### Selecting from crystals of two elements by entropy at 298 K

Among 10 crystals of two elements, a crystal with an entropy at 298 K of 32.78 J/(K·mol of atoms), within 1.00 J/(K·mol of atoms), was sought. Candidates were calculated one after another with PET-OMAD-S in UPET 0.3.1.

Values of the volume per atom for all candidates came from earlier calculations and are shown below.

```
candidate,structure,volume per atom (Å³)
GaSb,R-3m,28.765
RbI,CsCl type,41.236
CaTl3,Cu3Au type,26.985
ScSe,rock salt,19.639
Be5Co,F-43m,7.917
YAs,rock salt,23.755
InF3,R-3c,15.308
CuPt,P4/mmm,13.235
Sc7Ti,P-6m2,22.548
Li5Mg3,Cmmm,19.890
```

Among crystals of two elements, earlier results had shown that a larger volume per atom was mostly accompanied by a higher entropy at 298 K. I used this to choose the next candidate.

The first candidate was Be5Co, whose entropy at 298 K came out as 12.89 J/(K·mol of atoms).

The result was too low. A candidate with a larger volume per atom was therefore chosen, Sc7Ti at 22.548 Å³, and it gave 33.47 J/(K·mol of atoms).

This was the crystal that had been sought, and the search ended there.